**On the biaxial strain in the (0001) plane required for a prescribed band gap of PtO2 (CdI2 type)**

The target is a band gap of 1.12 eV for PtO2 (CdI2 type), within 0.02 eV. The corresponding biaxial strain in the (0001) plane is located by a sequence of PBE+D3(BJ) calculations in GPAW 26.7.0. The available runs are restricted to 0, +1.2, +2.4 and +3.6 %, and no intermediate settings can be computed.

Starting at 0 %, the calculation returns 1.32 eV. The search began at an extreme of the available settings. The value obtained there was too high, which leaves only settings on one side. Of these, +2.4 % is taken next and gives 1.12 eV. With this result inside the tolerance, the search ends.